### Tuning the minimum direct gap of SiC7 (P-43m) through the biaxial strain in the (001) plane

The target for SiC7 (P-43m) is a minimum direct gap of 3.802 eV, within 0.030 eV. The setting to find is the biaxial strain in the (001) plane, and HSE06 calculations in VASP are used for it. Relaxation of the structures was done separately, with PBE. The available settings are 0, +0.8, +1.6 and +2.4 %, and no others.

The first run, at +2.4 %, gives 3.420 eV.

Too low on the first run, at the edge of the range. Only one direction is left to search. With +1.6 %, the result is 3.605 eV.

The last two runs, joined by a straight line, point to about +0.75 %. So the next run is at +0.8 %, the nearest setting available, and it gives 3.798 eV.

That is within the tolerance, so the search stops here.